The task is to find, among 10 crystals of three elements, a crystal with a Debye temperature of 212.8 K, within 10.0 K. We calculate the Debye temperature for one candidate after another, with r2SCAN in VASP. The following table gives the volume per atom for each candidate, as obtained in earlier calculations.

\begin{tabular}{lr}
\hline
candidate & volume per atom (Å³) \\
\hline
SnPb2Se3 (P-3m1) & 28.76 \\
BaMg2Bi2 (P-3m1) & 34.17 \\
Hg6Se5S (R3) & 29.09 \\
MgCd3O4 (Pm-3m) & 12.48 \\
AlIn2Sb3 (I-4m2) & 33.20 \\
Ti3AlN4 (Pm-3m) & 9.30 \\
CaTa2O6 (Fm-3m) & 13.57 \\
Th2AsP (P4/mmm) & 23.45 \\
ThOs2Ge2 (I4/mmm) & 18.41 \\
GeSnSe2 (P4/mmm) & 24.76 \\
\hline
\end{tabular}

The choice is guided by what earlier results show for crystals of three elements. Within this group, a larger volume per atom mostly comes with a lower Debye temperature. For Th2AsP, the first crystal we calculate, the Debye temperature is 225.2 K. That lies above the target, so we look for a larger volume per atom. The choice is GeSnSe2, whose volume per atom is 24.76 Å³, and the result is 286.9 K. The calculation for GeSnSe2 moved away from the target. This shows that the volume per atom is not the only thing that counts, and we continue. We are above the target, and a crystal with a larger volume per atom comes next: SnPb2Se3, at 28.76 Å³. Its result is 218.6 K. This is close enough to the target, so we have found the crystal in question.